**Finding the share of S replaced by O that gives CaS (rock salt) a target transverse speed of sound**

We look for the share of S replaced by O at which CaS (rock salt) has a transverse speed of sound of 4.08 km/s, within 0.04 km/s, using PET-OMAD-S calculations in UPET 0.3.1. Calculations are available only at the following settings: 0, 25, 75 and 100 %.

The search begins at 75 %, with a result of 4.50 km/s. The result exceeds the target. A second run at 25 %, needed to find the direction, yields 4.07 km/s. With this value inside the tolerance, no further runs are needed.